## A crystal among crystals that contain barium with the target minimum direct gap

My goal was to find, among 10 crystals that contain barium, one whose minimum direct gap comes to 4.22 eV within 0.09 eV. I ran HSE06@PBE calculations in GPAW 26.7.0 for one candidate at a time. The structures themselves come from an earlier relaxation with r2SCAN. These are the candidates, each with its known mean atomic mass:

| candidate | structure | mean atomic mass (u) |
|---|---|---|
| BaSrZr2O6 | I-42m | 50 |
| Ba3SrZr2O8 | Amm2 | 58 |
| KBaI3 | P4/mbm | 111 |
| Ba6SiGeO10 | I-42m | 60 |
| BaTeO3 | P2_1/m | 63 |
| BaCl2 | Pnma | 69 |
| BaCaZr2O6 | I-42m | 46 |
| BaSrZrHfO6 | P2/m | 59 |
| BaSnF6 | R-3 | 46 |
| Ba3Zr2HfO9 | P4/mmm | 61 |

Earlier results for crystals that contain barium show that those with a higher mean atomic mass mostly have a smaller minimum direct gap, so I used that to guide my choice.

1. For Ba3Zr2HfO9, my first calculation, I got 5.33 eV.
2. The result exceeded the target, and a candidate with a higher mean atomic mass was chosen, BaCl2 at 69 u. This gave 6.36 eV.
3. This didn't follow the rule: BaCl2 took me further from the target. Evidently mean atomic mass doesn't decide everything, so I continued. As the value exceeded the target, the next candidate was KBaI3, whose mean atomic mass was higher at 111 u. The result was 4.17 eV.

So this one fits, and I did not need to look further.